At which share of Pt replaced by Pd does the bulk modulus of CoNiPt2 (Cmmm) reach 166.77 GPa, within 1.00 GPa? This is determined by calculations with PET-OMat-S in UPET 0.3.1. No settings other than 25, 50, 75 and 100 % were considered in the calculations.

A first run is made at 25 %. It gives 177.02 GPa.

The extreme setting used first gave too high a value. Consequently, only the settings on one side were left to be tried, and the run with 75 % followed, yielding 160.23 GPa.

A straight line through the last two runs reaches the target at about 56 %. The nearest available setting is 50 %, which gives 167.47 GPa.

The deviation from the target is within the tolerance. The search was therefore closed.